### Matching a target effective electron mass within a set of crystals that contain rubidium

The goal is an effective electron mass of 0.502 mₑ, within 0.010 mₑ, among 11 crystals that contain rubidium. The candidates are calculated one by one with mBJ in VASP 6.6.1. The geometries were taken from an earlier relaxation with r2SCAN.

The table below collects the band gap for every candidate, taken from earlier calculations.

```
candidate           band gap (eV)
RbAlSiO4 (P6_3)             7.443
Rb2AgBiCl6 (Fm-3m)          2.669
RbCuO (I4/mmm)              2.006
RbKInAgCl6 (F-43m)          2.465
Rb2NaAlF6 (Fm-3m)          10.836
Rb2InAgCl6 (Fm-3m)          2.451
Rb2KInF6 (Fm-3m)            8.742
RbCdP (P4/nmm)              1.572
Rb2Au2I5Cl (Cm)             0.620
RbGeI3 (R3m)                1.143
Rb2KAlF6 (Fm-3m)           10.460
```

Earlier results for crystals that contain rubidium show that those with a larger band gap mostly have a larger effective electron mass, and this guides which candidate to try next.

The first candidate is Rb2Au2I5Cl, and its effective electron mass comes out as 0.241 mₑ.

Because the result is too low, we choose RbAlSiO4 next, whose band gap of 7.443 eV is larger. Its value is 0.526 mₑ.

That is too high, so a crystal with a smaller band gap is next: Rb2AgBiCl6, whose band gap is 2.669 eV. It gives 0.498 mₑ.

This is the crystal we were looking for, so the search ends here, after three runs.